Matching a required Young's modulus within a set of crystals that contain sulfur

Search over 14 crystals that contain sulfur for a Young's modulus of 30 GPa, to within 2 GPa. Calculations: PET-OMat-S+D3(BJ) in UPET, one crystal at a time.

Formation energy for each candidate, from earlier calculations:

| candidate | formation energy (eV/atom) |
|---|---|
| Bi2Sb2Te3S3 (Cm) | -0.2609 |
| YPS4 (I-4) | -1.0342 |
| TaReS4 (Pm) | -0.9825 |
| Zr4Se3S5 (P3m1) | -1.5462 |
| Al6Se5S (Cm) | -0.6905 |
| TaIrS4 (Pmn2_1) | -0.8944 |
| SeS5 (C2) | -0.0803 |
| ZnCd3SeS3 (R3m) | -0.6791 |
| HgS (Pnma) | -0.1950 |
| Bi4TeSeS4 (Cm) | -0.3698 |
| Cd6Te4SeS (P3) | -0.4253 |
| Sr2AlIn3S8 (Pm) | -1.2609 |
| Mg3Zn3Te5S (P3m1) | -0.6811 |
| Cd4TeSeS2 (Cm) | -0.5436 |

Guide for the search: among crystals that contain sulfur, the formation energy and the Young's modulus have mostly moved in opposite directions in earlier results, a higher formation energy going with a lower Young's modulus.

Began with YPS4 and got 42 GPa.

Too high, so next a crystal with a higher formation energy: TaIrS4 (formation energy -0.8944 eV/atom), which gives 75 GPa.

The result for TaIrS4 runs counter to the rule and away from the target, which shows the formation energy is not all that matters. The search goes on. Going to a higher formation energy because the value is too high: SeS5, formation energy -0.0803 eV/atom, result 26 GPa.

Linear estimate from the last two results: target near a formation energy of -0.1468 eV/atom. Closest remaining candidate is HgS (-0.1950 eV/atom). Result: 29 GPa.

This is the crystal sought (target 30 GPa). Search stopped after four runs.